# Which of the point defects in crystals that contain germanium comes closest to the wanted maximum gap near the Fermi level

The question here is which of 11 point defects in crystals that contain germanium has a maximum gap near the Fermi level of 3.8 eV, within 0.1 eV, where the maximum gap near the Fermi level is calculated with PBEsol in Quantum ESPRESSO one candidate at a time.

The table below collects the distance to the site's neighbours for every candidate, taken from earlier calculations.

<table>
<tr><th>candidate</th><th>crystal structure</th><th>defect</th><th>mean distance to neighbours (Å)</th></tr>
<tr><td>SiGeN2O</td><td>P2_1</td><td>16.7% B</td><td>1.550</td></tr>
<tr><td>Si5Ge</td><td>C2/m</td><td>Sb-doped, cell of 36 atoms</td><td>2.582</td></tr>
<tr><td>Ge3N4</td><td>Fd-3m</td><td>C-doped, cell of 28 atoms</td><td>1.988</td></tr>
<tr><td>Si3GeO8</td><td>C2/m</td><td>16.7% Al</td><td>1.874</td></tr>
<tr><td>SiGeO4</td><td>P2_1/c</td><td>16.7% In</td><td>2.061</td></tr>
<tr><td>Mg2TiGeO6</td><td>R3</td><td>Sb-doped, cell of 40 atoms</td><td>2.247</td></tr>
<tr><td>Si2GeO6</td><td>C2</td><td>12.5% B</td><td>1.468</td></tr>
<tr><td>MgGa2GeN4</td><td>Pmm2</td><td>Bi-doped, +2% biaxial strain in the (001) plane, cell of 32 atoms</td><td>2.209</td></tr>
<tr><td>K2Hg3Ge2S8</td><td>C2</td><td>12.5% Cl</td><td>2.278</td></tr>
<tr><td>Ge2SiN4</td><td>I-42d</td><td>25% In</td><td>2.038</td></tr>
<tr><td>Ti3GeO8</td><td>P2/m</td><td>12.5% H</td><td>2.050</td></tr>
</table>

Among point defects in crystals that contain germanium, a larger distance to the site's neighbours has mostly gone together with a smaller maximum gap near the Fermi level in earlier results. We use this to choose the next candidate. For Sb-doped Mg2TiGeO6, the first candidate, the calculation yields 1.6 eV. Below target. The next choice is Si3GeO8 with 16.7% Al, with a smaller distance to the site's neighbours of 1.874 Å. Its result is 3.8 eV. This crystal therefore fulfils the search, which ends after two runs.